Screening crystals of space group R3 for a given minimum direct gap

We look for a minimum direct gap of 0.4 eV, within 0.1 eV, among 10 crystals of space group R3. Each candidate is calculated in turn with PBEsol in GPAW. Before these calculations, the structures had been relaxed with PBE.

We already have the mean atomic mass for all candidates, as listed here.

```
candidate,mean atomic mass (u)
ScAlBi2O6,59
Li2HfWSe6,85
LiNb2AgO6,40
Ca2TiGeO6,30
TiBe2GeO6,23
Al3InO6,29
Ag6MoSiO8,56
KNaNb2O6,34
MgCdGe2O6,38
Sc2GaInSe6,75
```

For crystals of space group R3, earlier results suggest that mean atomic mass and minimum direct gap move in opposite directions: a higher mean atomic mass usually means a smaller minimum direct gap. This is how the candidates are chosen.

The first candidate is LiNb2AgO6, with a minimum direct gap of 2.5 eV. That is above the target, so the next candidate has a higher mean atomic mass: Sc2GaInSe6, at 75 u. It gives 0.4 eV. This crystal is the one that was looked for, so the search stops here.